The task is to find the pressure at which Sr2ZrPbO6 (Fm-3m) has a mean nearest-neighbour distance of 2.2217 Å, within 0.0020 Å, using r2SCAN in VASP. The choice is limited to 0, 2.5, 5 and 7.5 GPa, since runs are possible only there.

A first run at 0 GPa yields 2.2482 Å. The value so far is too high. Since pressure usually brings the atoms closer together, the next setting is 2.5 GPa, which gives 2.2368 Å. A straight line through the last two runs reaches the target at about 5.8 GPa. The nearest available setting, 5 GPa, gives 2.2262 Å. Right direction, not far enough: the next run, at 7.5 GPa, gives 2.2162 Å. Between 5 GPa and 7.5 GPa no further setting exists, although the target of 2.2217 Å falls between their results. Neither is close enough. 5 GPa comes closest, at 2.2262 Å, and a straight line through both results reaches the target at roughly 6.1 GPa.